## Tuning the strain normal to the plane of Co3Ni2IrRu2 (Pmmm) by varying the biaxial strain in the (001) plane

A value of the biaxial strain in the (001) plane is looked for at which the strain normal to the plane of Co3Ni2IrRu2 (Pmmm) lies within 0.200 % of -0.654 %. The calculations are done in VASP 6.6.1 with PBEsol. For this question, the settings at which runs can be carried out are -1.5, -0.75, +0.75 and +1.5 %, and no others.

The search is started at -1.5 %, where 1.523 % is obtained. So far the result is too high. It is known that a crystal that is stretched in a plane usually gets thinner across it. Accordingly, +0.75 % is tried next, and -0.761 % is obtained. The result is close enough to the target, -0.654 %, and no further runs are needed. In total, two runs were made. By interpolation between the runs, a value of exactly -0.654 % is expected at about +0.645 %.